Adjusting the volume per atom of K2TaNbO6 (Fm-3m) by biaxial strain in the (001) plane

Calculations with PET-OMat-S in UPET are carried out at several settings of biaxial strain in the (001) plane in order to determine where the volume per atom of K2TaNbO6 (Fm-3m) reaches 13.04 Å³, within 0.03 Å³. Runs can be carried out at -2.4, -1.6, -0.8 and 0 % only.

The search begins at 0 %, where the result is 13.20 Å³.

With the value too high, the relation that stretching a crystal usually gives it more volume determines the side on which to continue. The run at -0.8 % returns 13.03 Å³.

The deviation from 13.04 Å³ is within the tolerance. The search is therefore complete after two runs.